This search determines the pressure that brings the lattice parameter c of GeSnN2 (R-3m) to 16.2723 Å (tolerance 0.0200 Å). Each run is a PBE calculation in GPAW. Runs are available only at 0, 2.5, 5 and 7.5 GPa.

At 5 GPa, the starting point, the result is 16.3642 Å.

The last result is too high. Given that pressure usually shortens the lattice parameters, the search continues with 7.5 GPa. The result there is 16.2626 Å.

The search is complete after two runs, since this value is within the tolerance.